**On the strain along [11-20] under uniaxial stress required for a given volume per atom of Ta2WMoSe8 (P3m1)**

The question considered here is which strain along [11-20] under uniaxial stress gives Ta2WMoSe8 (P3m1) a volume per atom of 20.72 Å³, to within 0.02 Å³. It is answered with PBE+D3(BJ) calculations carried out in GPAW. The set of settings at which calculations were possible is limited to -1.5, -0.75, 0, +0.75 and +1.5 %.

The first calculation, at 0 %, gives 20.54 Å³. At this stage the result is too low. It is known that stretching a crystal usually gives it more volume, and the search therefore moves to +1.5 %. This setting gives 20.73 Å³.

The result at +1.5 %, 20.73 Å³, satisfies the target, so +1.5 % is taken as the answer. Interpolating between the calculated points, a value of exactly 20.72 Å³ would correspond to roughly +1.421 %.